# The density of BaCaTi2O6 (Amm2) as a function of biaxial strain in the (001) plane: work so far

At which biaxial strain in the (001) plane does BaCaTi2O6 (Amm2) reach a density of 4.870 g/cm³, within 0.005 g/cm³? We settle this with PBE calculations done in GPAW 26.7.0. The setup allows runs at -1.5, -1, -0.5 and 0 % only, and nothing in between.

The first run, at 0 %, gives 4.837 g/cm³.

Our current value was too low. Physics helps here: stretching a crystal usually lowers its density. That fixes the side of the next setting, −0.5 %, and the run there gave 4.870 g/cm³.

That result falls inside the tolerance, and the search ends after two runs.